Which of 11 crystals that contain lead has a formation energy of −2.61 eV/atom, within 0.10 eV/atom? The formation energy is calculated with PBE in VASP, one candidate at a time.

From earlier calculations, the mean nearest-neighbour distance of every candidate is already known.

| candidate | structure | mean nearest-neighbour distance (Å) |
|---|---|---|
| ZnPb | CsCl type | 3.1702 |
| Sc2ZrPbO6 | Pmn2_1 | 2.1339 |
| InFe2Co4Pb | R-3m | 2.5732 |
| ZnHg2PbTe2S2 | P3m1 | 2.6695 |
| SrPb2Cl6 | I4/mmm | 2.7908 |
| SiSn2PbO8 | C2 | 1.9105 |
| SrTi2PbO6 | Amm2 | 1.9944 |
| CdPb2Se3 | P-3m1 | 2.9957 |
| Pb6Se5S | P2/m | 3.0738 |
| HfRuPb2O6 | C2/m | 2.1387 |
| Ba3Ti2PbO9 | Cmmm | 2.1663 |

Earlier results for crystals that contain lead link mean nearest-neighbour distance and formation energy: where the mean nearest-neighbour distance is larger, the formation energy is mostly higher. This rule guides the search.

1. The search starts with SrTi2PbO6, which gives −2.75 eV/atom.
2. Since the value is too low, Sc2ZrPbO6 follows, with its larger mean nearest-neighbour distance of 2.1339 Å. The result is −2.96 eV/atom.
3. Contrary to the rule of thumb, Sc2ZrPbO6 lands further from the target. Mean nearest-neighbour distance alone does not decide the outcome, and the search continues. Since the value is too low, Ba3Ti2PbO9 follows, with its larger mean nearest-neighbour distance of 2.1663 Å. The result is −2.62 eV/atom.

This crystal is the one that was looked for, so the search ends here.